Question: which biaxial strain in the (0001) plane brings the band gap of LaGaO3 (R-3c) to 5.505 eV, within 0.060 eV? We use HSE12s calculations in the unnamed code to find out. The structures used here come from an earlier relaxation with r2SCAN, which is another method. The available settings are 0, +1.2, +2.4 and +3.6 %. No other values can be used.

We start at 0 %. The result is 5.893 eV. The first setting was at the edge of the range. Its result is too high. The remaining settings all lie on one side of it. Next comes +2.4 %, which gives 5.342 eV. A straight line through the last two runs reaches the target at about +1.7 %. The nearest available setting is +1.2 %. It gives 5.621 eV. The target 5.505 eV lies between the results for +1.2 % and +2.4 %. These two settings are neighbours. Neither result is within the tolerance. The closest is +1.2 %, with 5.621 eV. A straight line between the two results reaches the target at about +1.7 %.